**Finding the strain along [010] under uniaxial stress that gives BaSnP2O8 (C2/m) the wanted band gap**

The question is simple to state: what strain along [010] under uniaxial stress gives BaSnP2O8 (C2/m) a band gap of 5.605 eV, to within 0.010 eV? Calculations with HSE06 in the unnamed plane-wave code provide the answer. The geometries were fixed in advance by a relaxation with PBE, and these calculations used them as they were. I can only run the calculation at the following settings: -4.5, -3, -1.5 and 0 %.

At 0 % the calculation gives 5.476 eV.
Since I began at an extreme setting and the value was too low, every remaining candidate lies on one side of it. I therefore move to −3 % and obtain 5.629 eV.
I now know the target lies between the results at −3 % and 0 %. Trying −1.5 %, between those two, I get 5.564 eV.
The search ends without a match. −3 % and −1.5 % are neighbouring settings whose results bracket 5.605 eV, yet both miss the tolerance. I report −3 % as the closest, at 5.629 eV, and a linear interpolation puts the target near −2.4 %.